Finding the pressure that gives Ti (P6/mmm) the wanted Fermi velocity

Target: a Fermi velocity of 2.638 ×10⁵ m/s for Ti (P6/mmm), within 0.010 ×10⁵ m/s, to be reached by adjusting the pressure. Runs use PBE in Elk 10.4.9. Before these runs, all structures were relaxed using PBEsol. Possible settings: 0, 3, 6 and 12 GPa only.

The first run, at 0 GPa, gives 2.347 ×10⁵ m/s. Since the first run was at the end of the range and already came out too low, the search can move in one direction only. 6 GPa gives 2.500 ×10⁵ m/s.

By a straight line through the last two points, the target lies at about 11.4 GPa. The run at 12 GPa, the closest setting available, gives 2.639 ×10⁵ m/s. Close enough to 2.638 ×10⁵ m/s, and the search stops here.